At which biaxial strain in the (001) plane does the volume per atom of SiGeO4 (I4_1md) come to 9.00 Å³, within 0.04 Å³? This is determined here by calculations with PBEsol, carried out in the unnamed plane-wave code. Runs can be performed at -3, -1.5, 0, +1.5 and +3 %, and at no settings in between.

The first run, at 0 %, gives 8.63 Å³.
At this point the result is too low. It is known that stretching a crystal usually gives it more volume. This points the search toward +3 %, where the value is 9.02 Å³.
The value is close enough to the target, and the search ends after two runs.
An interpolation between the calculated points places the exact value of 9.00 Å³ at about +2.85 %.